For Zn3CdSeS3 (Pm), we search for the biaxial strain in the (001) plane that brings the volume per atom to 22.090 Å³. A result within 0.020 Å³ counts as a match. The method is PET-MAD-S 1.6, and the program is UPET 0.3.1. Only the following settings are possible for the runs: 0, +0.5, +1 and +1.5 %.

The first run is at +1 %. It gives 21.970 Å³. It is known that stretching a crystal usually gives it more volume. The current value is too low, so the next setting was +1.5 %. This run gave 22.091 Å³. This is within the tolerance, and the search is finished. Between the runs, interpolation gives about +1.496 % for exactly 22.090 Å³.